Screening crystals of four elements for a target formation energy

Among 10 crystals of four elements, one with a formation energy of -1.68 eV/atom, within 0.08 eV/atom, is sought. Calculations with SevenNet-0+D3(BJ) in SevenNet are run one candidate at a time.

Earlier calculations give the volume per atom of each candidate. The table lists these values.

```
candidate           volume per atom (Å³)
Sr2ZrTiO6 (Pmm2)                   13.52
Al2Ga3InN6 (P31m)                  11.69
ZrHfTi2Se8 (Cmm2)                  24.11
HfTiBr2N2 (P2_1/m)                 19.33
HfCd2SnO6 (C2/m)                   12.62
YIn2Cu3O6 (C2/m)                   14.39
Sr2SnPbO6 (C2/m)                   14.34
ZnCd2HgTe4 (Cm)                    33.04
K2GePbO4 (C2)                      17.60
Zr2SiSnO8 (Cmm2)                   11.53
```

Among crystals of four elements, a larger volume per atom mostly goes with a higher formation energy. This follows from earlier results and guides the search.

1. The first candidate is Sr2ZrTiO6. Its formation energy comes out at -3.27 eV/atom.
2. Since the value is too low, we move to a larger volume per atom. The candidate is ZrHfTi2Se8 (24.11 Å³), which gives -1.10 eV/atom.
3. A straight line through the last two results puts the target at a volume per atom of about 21.28 Å³. Of the candidates left, HfTiBr2N2 comes nearest, with 19.33 Å³. It gives -1.71 eV/atom.

The result is close enough to the target of -1.68 eV/atom. This crystal is the answer, found after three runs.